### Searching among films with (010) faces for a target ionisation energy

We search among 14 films with (010) faces for a crystal with an ionisation energy of 8.6 eV, within 0.1 eV. We calculate the ionisation energy for one candidate at a time with HSE06 in VASP. All calculations use structures that we first relax with r2SCAN.

We list the band gap of all candidates, taken from earlier calculations, in the table below.

| candidate | crystal structure | film | band gap (eV) |
|---|---|---|---|
| In3SbAsP(010) | Cm | 6.5 Å | 1.0 |
| Mg5ZnO6(010) | Cmmm | 6.3 Å | 3.8 |
| Cd3SeS2(010) | Imm2 | 12.6 Å | 2.2 |
| Sc4InN5(010) | Immm | 9.0 Å | 1.8 |
| Sc2Ge2Te4Se(010) | Cm | 11.5 Å | 1.8 |
| In3SbP2(010) | Imm2 | 19.3 Å | 1.0 |
| Pb4Te2SeS(010) | C2/m | 4.4 Å | 2.0 |
| MgGeP2(010) | Pna2_1 | 4.1 Å | 2.3 |
| YCN(010) | C2/m | 7.4 Å | 1.0 |
| ScTaO4(010) | P-1 | 5.1 Å | 3.6 |
| GaInTeS2(010) | Imm2 | 15.0 Å | 2.7 |
| Sn2Te5(010) | C2/m | 8.6 Å | 1.1 |
| MgZn2CdS4(010) | Cm | 3.9 Å | 4.1 |
| ZrGeO4(010) | P2_1/c | 7.0 Å | 4.5 |

For films with (010) faces, a larger band gap mostly goes with a higher ionisation energy in earlier results. We use this trend to choose the next candidate.

1. We start with In3SbP2(010) and obtain an ionisation energy of 4.9 eV.
2. This is too low, so we turn to a crystal with a larger band gap: ZrGeO4(010), with a band gap of 4.5 eV, gives 8.6 eV.

This makes it the crystal sought, and the search stops here.